The mean nearest-neighbour distance of Si3GeSn2N8 (Pm) as a function of strain along [001] under uniaxial stress

Calculations with r2SCAN, run in VASP, are used to locate the strain along [001] under uniaxial stress at which the mean nearest-neighbour distance of Si3GeSn2N8 (Pm) comes to 1.8096 Å, with a tolerance of 0.0005 Å. Calculations are available at -2.4, -1.2, 0, +1.2 and +2.4 % and at no other settings.

Starting at +1.2 % gives a value of 1.8110 Å. It is known that stretching a crystal usually moves its atoms apart. Given a value that is too high, the search turns to -1.2 %, where the result is 1.8067 Å. A straight line through the last two runs reaches the target at about +0.4 %. The nearest available setting is 0 %, which gives 1.8086 Å. Both 0 % and +1.2 %, adjacent in the list of settings, give results on opposite sides of the target of 1.8096 Å, and neither is close enough. The nearer is 0 %, with 1.8086 Å. Interpolating linearly between them gives about +0.5 %.